Tuning the uniaxial stress of LiTaO3 (R3c) by strain along [11-20] under uniaxial stress

We searched for the strain along [11-20] under uniaxial stress that brings the uniaxial stress of LiTaO3 (R3c) to -3.3 GPa within 0.3 GPa, calculating each setting with PET-MAD-S 1.6+D3(BJ) in UPET. Calculations are available only at -1.5, -0.75, +0.75 and +1.5 %, so the answer is limited to these settings.

At -0.75 %, the starting point, the result is -1.6 GPa.
So far the result is too high. Because more stretching needs more tensile stress, the search continued with -1.5 % and obtained -3.2 GPa.
That is close enough to the target, -3.3 GPa, and the search stops here after two runs.